The maximum zone-centre phonon frequency without LO shift of Zn2TeS (P3m1) should come to 273 cm⁻¹, within 1 cm⁻¹. Calculations in UPET with PET-OMat-S show at which biaxial strain in the (11-20) plane this happens. Runs are possible only at -2.25, -1.5, -0.75 and 0 %.

Starting at −0.75 %, the calculation returns 280 cm⁻¹. The value is too high. To learn which way it moves, we run at −2.25 % as well and obtain 292 cm⁻¹.

A straight line through the last two results puts the target at roughly +0.12 %. At 0 %, the nearest setting available, the value is 273 cm⁻¹. This lies within the tolerance, so the search ends after three runs.